# Setting the density of CeCrAsS (P4/nmm) by biaxial strain in the (001) plane

At what biaxial strain in the (001) plane does the density of CeCrAsS (P4/nmm) reach 6.441 g/cm³, within 0.009 g/cm³? Calculations with PBEsol in the unnamed code answer this. The available settings are -0.8, 0, +0.8 and +1.6 %. No others can be computed.

The first setting tried is 0 %. It yields 6.511 g/cm³. So far the result is too high. We know that stretching a crystal usually lowers its density. That points to +1.6 %, which gives 6.415 g/cm³. A straight line through the last two results points to +1.17 %. The nearest setting we can use is +0.8 %. It gives 6.461 g/cm³. No setting meets the target of 6.441 g/cm³. The neighbouring settings +0.8 % and +1.6 % bracket it, but neither result is within the tolerance. The closer one is +0.8 %, with 6.461 g/cm³. A straight line between the two results reaches 6.441 g/cm³ at about +1.15 %.